**Control of mean nearest-neighbour distance in CsPbBr2Cl (P4/mmm) by pressure**

We seek the pressure for which the calculated mean nearest-neighbour distance of CsPbBr2Cl (P4/mmm) equals 3.1098 Å within 0.0040 Å. All runs use PBE in Quantum ESPRESSO. Calculations are available only at the following settings: 0, 0.5, 1, 1.5 and 2 GPa.

Starting at 0 GPa, the calculation gives 3.1743 Å. The current value is too high, and pressure usually brings the atoms closer together. Accordingly, 1 GPa is chosen next. It gives 3.1271 Å. A straight line through the last two points puts the target near 1.37 GPa. We run at 1.5 GPa, the nearest available setting, and obtain 3.1071 Å. The target is reached within the tolerance after three runs, and the search ends here.